## Screening crystals of space group I-4m2 for a chosen value of band gap

Using r2SCAN+D3(BJ) in GPAW, we calculate the band gap of 11 crystals of space group I-4m2 one at a time until one reaches 2.0 eV, within 0.1 eV. For reference, the table lists the volume per atom of each candidate, taken from earlier calculations.

| candidate | volume per atom (Å³) |
|---|---|
| Ga3SbP2 | 22.735 |
| Al2InAs2P | 23.419 |
| AlGa2Sb3 | 28.501 |
| In3As2P | 27.041 |
| Ge2CO2 | 11.756 |
| AlGa2As3 | 22.611 |
| Al3SbAs2 | 24.640 |
| AlSb | 22.755 |
| AlGa2As2P | 21.814 |
| Al2GaAs2P | 21.822 |
| Al2BAs2P | 18.756 |

Earlier results for crystals of space group I-4m2 show that those with a larger volume per atom mostly have a smaller band gap, and we use this to guide the choice of the next candidate.

1. Beginning with Ga3SbP2, we find a band gap of 0.9 eV.
2. Since the result is below the target, we turn to a crystal with a smaller volume per atom, namely Ge2CO2 (11.756 Å³). It gives 2.0 eV.

This crystal satisfies the target of 2.0 eV, which ends the search.